The question is which biaxial strain in the (001) plane brings the volume per atom of TiAl3 (I4/mmm) to 15.783 Å³ within 0.020 Å³. It is answered by runs with SevenNet-l3i5 in SevenNet. The available settings are limited to -0.75, 0, +0.75 and +1.5 %.

The first run is at 0 % and gives 15.902 Å³. So far the value is too high. It is known that stretching a crystal usually gives it more volume. This points to -0.75 % as the next setting. The result is 15.772 Å³. This matches the target of 15.783 Å³ within the tolerance. The search stops here.